We searched for the biaxial strain in the (001) plane that brings the minimum direct gap of Mg3CdO4 (Pm-3m) to 3.042 eV within 0.020 eV, calculating each setting with PBE+D3(BJ) in Quantum ESPRESSO 7.5. All structures were relaxed with PBEsol before these calculations. Calculations are available only at -2, -1, 0, +1 and +2 %, so the answer is limited to these settings.

We started at 0 %, which gives 3.152 eV. This is too high, and since one run does not show which way to go, we made a second run at +2 %, which gives 2.925 eV. From a straight line through the two latest points, the target should lie at about +1.0 %. The closest setting, +1 %, gives 3.038 eV. The target, 3.042 eV, is thus reached within the tolerance after three runs, and the search ends.